## The lattice parameter a of crystals of space group P3m1 that contain tellurium and the search for a target value

Among 10 crystals of space group P3m1 that contain tellurium, we search for one with a lattice parameter a of 4.6579 Å within 0.0200 Å, calculating each candidate separately with PBE in ABINIT. Below, the table lists the mean atomic mass of each candidate, which is already known.

| candidate | mean atomic mass (u) |
|---|---|
| Zn2HgTeS2 | 87.18 |
| MgCdTe2 | 97.98 |
| Zn2Cd3HgTe6 | 119.51 |
| Zn2CdTeS2 | 72.48 |
| CdPbTe2 | 143.70 |
| MgZnTe2 | 86.22 |
| HgCdTe2 | 142.05 |
| HgZnTe2 | 130.29 |
| MgZn2TeS2 | 57.80 |
| Zn4TeSeS2 | 66.53 |

Among crystals of space group P3m1 that contain tellurium, a higher mean atomic mass has mostly come with a larger lattice parameter a in earlier results. The search used this to decide which candidate to try. For the first candidate, MgZnTe2, the result is 4.4715 Å. The value lies below the target. The next candidate, MgCdTe2, has a higher mean atomic mass of 97.98 u and gives 4.6471 Å. The search stopped here, since this crystal gives the required value within the tolerance.